Calculations with LAK in VASP 6.6.1 are used to determine the share of S replaced by Te at which HfSnS4 (P2/m) has a density of states near the Fermi level of 0.267 states/eV per atom, to within 0.020 states/eV per atom. Structural relaxation had been carried out beforehand with r2SCAN+D3(BJ), and these structures were used without change. It should be kept in mind that the calculations were restricted to 25, 50, 75 and 100 %.

The search opens with a run at 50 %, which gives 0.192 states/eV per atom. This is too low, and a single run does not show which way to go, so a second run is made at 75 %. It gives 0.215 states/eV per atom. That moved toward the target without reaching it. Continuing in the same direction to 100 % gives 0.332 states/eV per atom. Between the adjacent settings 75 % and 100 %, the results enclose the target of 0.267 states/eV per atom, but each lies outside the tolerance, so no setting qualifies. The closest result, 0.215 states/eV per atom, comes from 75 %. A linear estimate puts the crossing at about 86 %.